The aim is to find the biaxial strain in the (0001) plane at which the density of C (P6_3/mmc) reaches 2.302 g/cm³, to within 0.009 g/cm³. This is determined from calculations with rev-vdW-DF2 in Quantum ESPRESSO. Calculations are available only at -1.2, 0, +1.2 and +2.4 %.

The first run, at +2.4 %, gives 2.188 g/cm³.

At this stage the result is too low. It is known that stretching a crystal usually lowers its density, so the search moved to +1.2 %, which gave 2.245 g/cm³.

A linear estimate from the last two runs puts the target at roughly 0.0 %. The closest setting available is 0 %, and it gives 2.304 g/cm³.

This meets the target within the tolerance, so the search is complete after three runs.